Going through crystals of space group Pmmm for one with the wanted maximum atomic spin moment

Which of these 8 crystals of space group Pmmm has a maximum atomic spin moment of 3.211 μB, give or take 0.080 μB? We work through them one by one with LDA runs in Quantum ESPRESSO. Before these calculations, all structures had been relaxed with PBE.

For a start, here is the density of states near the Fermi level of each candidate from earlier calculations.

```
candidate  DOS within 0.2 eV of the Fermi level (states/eV per atom)
Fe2CoAu                                                          0.8
MnZnNi2                                                          0.5
Co2NiPt                                                          1.2
Ni3Pt                                                            1.7
AlCo2Ni                                                          1.3
Co2NiPd                                                          1.2
ZnFeNi2                                                          0.7
Ni3Pd                                                            1.8
```

In earlier results for crystals of space group Pmmm, those with a higher density of states near the Fermi level mostly showed a smaller maximum atomic spin moment. So we lean on the density of states near the Fermi level when choosing.

The first run is Ni3Pd, giving 0.758 μB. Below target. Next is MnZnNi2, with a lower density of states near the Fermi level (0.5 states/eV per atom). Result: 3.226 μB. So this crystal is the one the search was after. Done after two runs.